Among 11 crystals of space group P3m1 that contain selenium, we looked for a mean nearest-neighbour distance of 2.667 Å to within 0.008 Å, calculating one candidate at a time with Stillinger-Weber in LAMMPS 22 Jul 2025. The table below gives the known mean atomic mass of each candidate.

| candidate | mean atomic mass (u) |
|---|---|
| Cd5HgSe3S3 | 91.3 |
| Zn6Cd2Se3S5 | 63.4 |
| Cd2TeSe | 107.8 |
| ZnCd5Se3S3 | 80.0 |
| Zn5HgTeSe5 | 87.5 |
| Zn2CdHgSe4 | 95.0 |
| Hg4TeSeS2 | 134.1 |
| Cd3Hg3Te5Se | 138.0 |
| Zn6TeSe5 | 76.2 |
| Zn4Hg4Te3SeS4 | 103.4 |
| Zn3HgTe2SeS | 95.4 |

The choice followed earlier results for crystals of space group P3m1 that contain selenium, in which a higher mean atomic mass was mostly accompanied by a larger mean nearest-neighbour distance.

The first candidate was ZnCd5Se3S3, and its mean nearest-neighbour distance came out as 2.507 Å. Since the result was too low, we chose Cd2TeSe, with a higher mean atomic mass (107.8 u). Its result was 2.668 Å. The result was within the tolerance, and the search ended with this crystal.